**An elastic constant C44 target and a screen of crystals of space group R3m**

Which of these 10 crystals of space group R3m has an elastic constant C44 of 23.1 GPa, give or take 0.6 GPa? One candidate at a time, optB88-vdW calculations in CP2K answer that. Based on earlier calculations, the candidates have the following formation energy:

| candidate | formation energy (eV/atom) |
|---|---|
| BiSbTe2Se | -0.2386 |
| Al2SbAs | -0.4216 |
| BiSbTeSe2 | -0.2442 |
| GaInSe2 | -0.5339 |
| LiAgCl2 | -1.3322 |
| InSe | -0.5266 |
| SnBiSbTe4 | -0.2260 |
| ReTeS | -0.0694 |
| InBSb2 | 0.4423 |
| ReSeS | -0.2661 |

The choice is guided by a trend seen in earlier results for crystals of space group R3m: a higher formation energy mostly goes with a higher elastic constant C44.

For LiAgCl2, the first candidate, the calculation gives 3.8 GPa.

That is too low, so a crystal with a higher formation energy comes next: ReSeS, whose formation energy is -0.2661 eV/atom. It gives 12.7 GPa.

With the last result too low, InBSb2 follows (formation energy 0.4423 eV/atom, which is higher), and it gives 22.9 GPa.

With that, the search is over, since this crystal meets the target within tolerance.